At which share of Ga replaced by Al does the lattice parameter c of Ga5SbP4 (Imm2) equal 5.596 Å, within 0.002 Å? The question is answered by PET-MAD-S 1.6 calculations in UPET. The setting can take only the values 0, 20, 60, 80 and 100 %, and no others are available for calculation.

Starting at 80 %, the calculation gives 5.619 Å. This value is too high, and a single run does not show which way to go. A second run is therefore made at 60 %, giving 5.611 Å. The straight line through the two most recent points crosses the target at about 23 %. A run at 20 %, the nearest available setting, gives 5.596 Å. This satisfies the tolerance. In total the search comprised three runs.